# Crystals of space group I-4m2 that contain iodine screened for a given formation energy

The question was which of 13 crystals of space group I-4m2 that contain iodine would give a formation energy of -0.765 eV/atom, with a tolerance of 0.070 eV/atom. Candidates were calculated one after the other with PBEsol in VASP 6.6.1. For each candidate, the volume per atom was available from previous calculations. These values are listed here.

```
candidate	volume per atom (Å³)
ScGeSe2I	29.40
CsRbSnI4Br2	39.95
InAg2IN2	17.23
CsRbSnI2Br4	37.21
ScPbSe2I	33.76
MgScSe2I	28.92
Mg4SbI2N	23.33
CsKAgBiI2Br4	37.15
Au4IN	19.12
MgScTe2I	33.70
CsKAgBiI4Br2	39.62
MgScS2I	26.24
ScSnSe2I	32.51
```

Among crystals of space group I-4m2 that contain iodine, earlier results indicated that the formation energy was mostly lower where the volume per atom was larger. The search was guided by this. We started with CsKAgBiI4Br2, which gave -1.058 eV/atom. That was too low, so a crystal with a smaller volume per atom came next: CsKAgBiI2Br4, whose volume per atom was 37.15 Å³. It gave -1.131 eV/atom. CsKAgBiI2Br4 did not follow the rule of thumb, and its result ended further from the target. The volume per atom therefore did not fully decide the outcome, and we carried on. Since the value was too low, the next candidate had a smaller volume per atom. This was ScSnSe2I, with a volume per atom of 32.51 Å³, and it gave -0.888 eV/atom. The last two results, joined by a straight line, suggested a volume per atom of about 30.16 Å³. The next run was therefore for ScGeSe2I, at 29.40 Å³, and gave -0.791 eV/atom. This was the crystal in question, found after four runs.